## Screening crystals of space group Amm2 that contain boron by formation energy

We ask which of 8 crystals of space group Amm2 that contain boron has a formation energy of -0.31 eV/atom, within 0.01 eV/atom. We compute the formation energy for one candidate at a time with PBE in VASP 6.6.1.

The table gives the volume per atom of the candidates, taken from earlier calculations.

| candidate | volume per atom (Å³) |
|---|---|
| CsB2C6 | 15.78 |
| Cr3Au9B5 | 14.37 |
| Al2B2PN3 | 10.07 |
| Mn3Pt9B5 | 12.91 |
| FePtB2 | 9.48 |
| MnCoB2 | 8.06 |
| V3Mn3B4 | 9.24 |
| Al2B2SbN3 | 14.65 |

Earlier results for crystals of space group Amm2 that contain boron show that a larger volume per atom mostly goes with a higher formation energy. This trend guides the choice of candidates.

1. Our first candidate, Al2B2SbN3, yields -0.20 eV/atom.
2. This exceeds the target. The next candidate has a smaller volume per atom. We choose Mn3Pt9B5, with 12.91 Å³, which yields -0.26 eV/atom.
3. The result is too high. We therefore pick a crystal with a smaller volume per atom: Al2B2PN3, at 10.07 Å³. It gives -0.43 eV/atom.

A total of three runs did not yield the wanted crystal. The search rule, together with these results, points to a volume per atom between 10.07 Å³ and 12.91 Å³. None of the untried candidates has a volume per atom within these bounds. The result closest to the target was that of Mn3Pt9B5, at -0.26 eV/atom.